A crystal with a given effective electron mass among single layers that contain tellurium

Calculations with GLLB-SC in GPAW are run on 11 single layers that contain tellurium, one after the other, until one has an effective electron mass of 0.14 mₑ within 0.01 mₑ. Relaxation of the structures was done earlier with r2SCAN, not with the method used here. Earlier calculations provide the minimum direct gap for all candidates. They are listed here.

```
candidate,minimum direct gap (eV)
Al4TeSeS2,2.6
BaSb2Te4,1.9
ZnSnTe2,2.0
GeBiSbTe4,1.5
Al4TeSe2S,2.8
In4TeSe2S,2.3
Ga4TeSe2S,2.4
BaIn2Te4,1.5
BaBi2Te4,2.3
In2TeSe,2.1
GeSnBi4Te8,0.7
```

Among single layers that contain tellurium, earlier results link a larger minimum direct gap to a larger effective electron mass in most cases. We use this to choose.

GeBiSbTe4 is calculated first. The effective electron mass is 0.12 mₑ.

The value is below the target, so we pick a larger minimum direct gap. BaSb2Te4 has 1.9 eV and gives 0.14 mₑ.

BaSb2Te4 satisfies the target with 0.14 mₑ. The search ends after two runs.